Density of BaSrZr2O6 (Fm-3m) and the pressure required for a given value

This entry determines, by calculations with rigid-ion Morse in LAMMPS 22 Jul 2025, the pressure that brings the density of BaSrZr2O6 (Fm-3m) to 5.89 g/cm³ within 0.02 g/cm³. The settings open to calculation are restricted to 0, 4, 8 and 16 GPa.

At 0 GPa, the starting point, the result is 5.73 g/cm³. It is known that pressure raises the density. With the current value too low, the appropriate next setting is therefore 8 GPa, giving 5.96 g/cm³. Drawing a straight line through the two latest results gives roughly 5.6 GPa. The run is made at 4 GPa, the nearest available, and returns 5.85 g/cm³. No available setting meets the target. Settings 4 GPa and 8 GPa are adjacent and bracket 5.89 g/cm³, yet both miss it by more than the tolerance. The nearer result, 5.85 g/cm³, comes from 4 GPa, and a straight line between the two results crosses the target at roughly 5.5 GPa.

The complete sequence of runs is tabulated below.

```
pressure (GPa)  density (g/cm³)
0                          5.73
8                          5.96
4                          5.85
```